At which biaxial strain in the (001) plane does the volume per atom of Al2Ga2GeO8 (Cm) come to 10.91 Å³, within 0.02 Å³? I used SevenNet-l3i5 calculations in SevenNet 0.13.0 to find out. I can only run the calculation at the following settings: -0.8, 0, +0.8 and +1.6 %.

My first run was at +1.6 %, and the result is 11.02 Å³. So far the value is too high. Since stretching a crystal usually gives it more volume, I moved to 0 %, which gives 10.78 Å³. A straight line through the last two runs reaches the target at about +0.87 %. The nearest setting available is +0.8 %, which gives 10.90 Å³. The result meets the target of 10.91 Å³ within the tolerance, so the search ends after three runs.